Finding the biaxial strain in the (0001) plane that gives YAuO2 (P6_3/mmc) a chosen band gap

Calculations with SCAN in GPAW are used to find out at which biaxial strain in the (0001) plane the band gap of YAuO2 (P6_3/mmc) equals 2.90 eV, within 0.01 eV. A relaxation with PBE preceded these calculations and provided the crystal structures. Only the following settings are available for runs: -1.5, 0, +1.5 and +3 %.

The run at 0 % comes first and gives 2.92 eV. Too high, but a single point says nothing about the slope. We therefore run at +1.5 %, which gives 2.94 eV. From a straight line through the last two points we estimate −1.5 %. The closest setting available is −1.5 %, giving 2.86 eV. No setting meets the target of 2.90 eV. Its value lies between the results for the neighbouring settings −1.5 % and 0 %, but both miss the tolerance. The nearer one is 0 %, which gives 2.92 eV. Interpolating linearly between them, the target would be reached at about −0.5 %.